For FeCo (CsCl type), I searched for the pressure that gives a density of 8.489 g/cm³, within 0.009 g/cm³. The runs used r2SCAN+rVV10 in VASP 6.6.1. The settings available to me are 0, 1.5, 3 and 4.5 GPa, and nothing in between.

I started at 0 GPa. That gives 8.427 g/cm³.

Right now the value is too low. Since pressure raises the density, I moved to 1.5 GPa. The value there is 8.488 g/cm³.

That result meets the target within the tolerance. No further runs are needed.